**Films with (100) faces screened by ionisation energy**

Here 13 films with (100) faces are searched for an ionisation energy of 5.21 eV, within 0.08 eV. PBEsol runs in GPAW 26.7.0 take them one after another. The band gap of every candidate is known from earlier calculations and listed below.

| candidate | crystal structure | film | band gap (eV) |
|---|---|---|---|
| Na5Br2Cl3(100) | C2/m | 4.5 Å | 4.7 |
| Sr2Ca2Bi2O(100) | Imm2 | 4.8 Å | 0.6 |
| ZnO(100) | P4_2/mnm | 8.3 Å | 1.1 |
| Al4GaAs5(100) | Imm2 | 4.0 Å | 1.8 |
| LaTaSi2O8(100) | I-4m2 | 3.4 Å | 1.8 |
| NaNO2(100) | Imm2 | 5.3 Å | 2.2 |
| AgAuS(100) | Cmcm | 6.7 Å | 0.8 |
| Cd2SeS(100) | Pmn2_1 | 8.4 Å | 1.5 |
| Si3Ge(100) | Fmm2 | 7.8 Å, H-capped | 1.2 |
| LiGaS2(100) | Pmn2_1 | 5.7 Å | 2.2 |
| SiGe(100) | Pmma | 5.9 Å, H-capped | 1.5 |
| BaZnSO(100) | Cmcm | 5.9 Å | 2.0 |
| SrCaTi2O6(100) | I-42m | 8.1 Å | 2.5 |

The choice rests on earlier results for films with (100) faces. There, the ionisation energy is mostly higher where the band gap is larger.

Starting with Cd2SeS(100) gives 5.84 eV.

Too high. A crystal with a smaller band gap comes next: AgAuS(100), at 0.8 eV. It gives 5.23 eV.

The search ends here, after two runs. This crystal is the one sought.